Finding the strain along [0001] under uniaxial stress at which Al2AsP (P3m1) reaches a target minimum direct gap

For Al2AsP (P3m1), which strain along [0001] under uniaxial stress brings the minimum direct gap to 1.60 eV? We accept a result within 0.01 eV. Calculations are done with PBE, using GPAW 26.7.0. Only -3, -2, -1 and 0 % can be used as settings.

The search begins at 0 %, where the value is 1.85 eV. The first run used the setting at one end of the range, and its value came out too high. Only settings on one side remain, so -2 % is next. It gives 1.72 eV. A straight line through the last two runs reaches the target at about -3.8 %. The nearest available setting is -3 %. It gives 1.60 eV. That is close enough to 1.60 eV. We stop here.